Calculations with r2SCAN in GPAW locate the biaxial strain in the (111) plane at which the volume per atom of CdTe (rock salt) comes to 28.141 Å³, accepting a deviation of 0.040 Å³. We compute this quantity only at -1.5, -0.75, 0, +0.75 and +1.5 %.

Starting at 0 %, we obtain a value of 27.947 Å³. With the current value too low, we turn to +1.5 %, because stretching a crystal usually gives it more volume. This run yields 28.361 Å³.

The straight line through the two most recent points crosses the target at roughly +0.70 %. Running at +0.75 %, as close as the settings allow, gives 28.150 Å³. The result meets the tolerance, and no further runs are needed.